At which share of Pb replaced by Si does the Poisson's ratio of Mg2Pb (antifluorite) reach 0.2473, within 0.0040? Calculations with PBEsol in VASP 6.6.1 answer this. The settings available for runs are 0, 25, 50, 75 and 100 %, and no others.

The first run, at 75 %, gives 0.2072. This lies below the target. A second run at 25 % should show which way to go. It yields 0.2484. The result lies within the tolerance. No further runs are needed. An interpolation between the runs puts exactly 0.2473 at roughly 26.3 %.